The aim is to find the thickness of a film with (001) faces at which MgO (rock salt) has a minimum direct gap of 3.58 eV, to within 0.02 eV. Each trial setting is calculated with LDA using FLEUR. Before these calculations, all structures were relaxed with a different method, PBE. Runs are available at 4.2, 8.5, 12.7 and 17 Å and at no other settings.

The search opens with a run at 12.7 Å, which gives 3.68 eV. That is above the target. To learn which way to go we need a second point, and at 17 Å the result is 3.71 eV. That moved away from the target. We therefore try 8.5 Å, on the opposite side, and get 3.59 eV. The result is close enough to the target of 3.58 eV, and no further runs are needed.

For reference, the runs are listed below in the order in which they were made.

```
thickness (Å),minimum direct gap (eV)
12.7,3.68
17,3.71
8.5,3.59
```